**Picking out one of the crystals that contain tin by its transverse speed of sound**

This search asks which of 13 crystals that contain tin reaches a transverse speed of sound of 2.724 km/s, within 0.060 km/s. We use PBEsol in the unnamed code and calculate one candidate at a time.

The table below lists the mean nearest-neighbour distance for each candidate, taken from earlier calculations.

| candidate | structure | mean nearest-neighbour distance (Å) |
|---|---|---|
| Mg2SnTe3 | Immm | 2.9760 |
| SiSn4 | R-3m | 2.6895 |
| SiGeSn2O8 | P2/m | 1.8822 |
| HfZn2SnO6 | R3 | 2.0324 |
| MgTiZnSnO6 | R3 | 1.9532 |
| SiSn | Pmm2 | 2.5495 |
| Th5Sn3 | P6_3/mcm | 3.1853 |
| Sc4Au4GeSn3 | P-43m | 2.7372 |
| Ge7Sn | Pmn2_1 | 2.4795 |
| InCu2Sn | P-6m2 | 2.5844 |
| ThPtSn | half-Heusler | 2.9172 |
| CdSn4Te5 | I4 | 3.0673 |
| NiCuPdSn | Pmmm | 2.6548 |

A useful guide here comes from earlier results for crystals that contain tin. In these, a larger mean nearest-neighbour distance is mostly found together with a lower transverse speed of sound, and we chose candidates accordingly.

Our first choice is NiCuPdSn, with a calculated transverse speed of sound of 2.408 km/s. The result is below the target. Following the rule of thumb, we turn to a smaller mean nearest-neighbour distance and try Ge7Sn (2.4795 Å), which gives 2.715 km/s. This is the crystal we were looking for, so the search ends here after two runs.